We want the share of Nb replaced by Ta that brings the formation energy of Nb3W3C5 (Cm) to -0.3113 eV/atom. A deviation of up to 0.0009 eV/atom is accepted. The runs use r2SCAN, in VASP 6.6.1. Only a fixed set of settings is allowed: 0, 33.3, 66.7 and 100 %.

We start at 66.7 %. The result is -0.2976 eV/atom. That is too high. One run cannot show which way to go, so we try a second setting, at 100 %. It gives -0.2934 eV/atom. That took us further from the target. A run on the other side, at 33.3 %, gives -0.3088 eV/atom. The value moved towards the target but did not reach it. So we carry on to 0 %. It gives -0.3113 eV/atom. The result falls within the tolerance. No further runs are needed.